The aim is to find, among 14 crystals that contain silver, one with a density of 10.6 g/cm³ within 0.3 g/cm³. Candidates are calculated one at a time with PBEsol in VASP. Each candidate's mean atomic mass is known beforehand and given in the table.

| candidate | structure | mean atomic mass (u) |
|---|---|---|
| Ga2Ag2Au | Aea2 | 110 |
| CoCuAgPd | P3m1 | 84 |
| Li5AgCl6 | P-3m1 | 30 |
| LiAg2 | P2/m | 74 |
| TiAlAg6 | Pmm2 | 90 |
| TiGaAgRu | I-4m2 | 82 |
| CaMgAlAgS4 | I-4 | 41 |
| Eu2CuAgAs2 | P-6m2 | 104 |
| TiCo2Ag | Pmm2 | 68 |
| ScAgO2 | P6_3/mmc | 46 |
| AgMo | Pmma | 102 |
| SrGa2Ag3 | P6/mmm | 92 |
| Al8CoNi4Ag | P2/m | 44 |
| InAg2 | C2/m | 110 |

The choice is guided by earlier results for crystals that contain silver: in these, a higher mean atomic mass mostly accompanies a higher density.

The first candidate is CaMgAlAgS4, whose density comes out as 2.9 g/cm³.

This is too low, so a crystal with a higher mean atomic mass is taken next: Ga2Ag2Au, whose mean atomic mass is 110 u. It gives 10.4 g/cm³.

The crystal therefore meets the requirement, and the search stops after two runs.